We determine, with G0W0@PBE calculations in VASP, the biaxial strain in the (001) plane that brings the minimum direct gap of GaInP2 (P-4m2) to 1.527 eV within 0.020 eV. The crystal structures were relaxed beforehand with PBEsol. The available settings are limited to -2, -1, 0, +1 and +2 %.

At -1 %, the first run yields 1.671 eV.

Being above the target, this result alone does not show which way to move. A run at +1 % gives 1.565 eV.

A straight line through the last two runs reaches the target at about +1.7 %. The nearest available setting is +2 %, which gives 1.478 eV.

No setting meets the target. The target lies between the results for the neighbouring settings +1 % and +2 %, but neither is within the tolerance. The closest is +1 %, with 1.565 eV. Linear interpolation between the two results reaches 1.527 eV at about +1.4 %.

All runs from this section are summarized below in chronological order.

| strain (%) | minimum direct gap (eV) |
|---|---|
| -1 | 1.671 |
| 1 | 1.565 |
| 2 | 1.478 |